## Adjusting the density of Hf2TiC3 (P-3m1) by varying the biaxial strain in the (0001) plane

The aim of this experiment is to find the biaxial strain in the (0001) plane at which Hf2TiC3 (P-3m1) has a density of 10.230 g/cm³, with a tolerance of 0.020 g/cm³. The runs use PBE in Quantum ESPRESSO. Within this protocol, a run can be made at each of -1.5, -0.75, 0, +0.75 and +1.5 %, and at no setting outside this list.

The first run, at −1.5 %, gives 10.565 g/cm³.

So far the result is too high. It is known that stretching a crystal usually lowers its density. The search therefore continues with 0 %, and the calculation returns 10.333 g/cm³.

Assuming a straight-line dependence through the last two runs, the target would be met at about +0.67 %. At +0.75 %, the nearest available setting, the result is 10.221 g/cm³.

This value satisfies the tolerance, so the protocol stops at this point.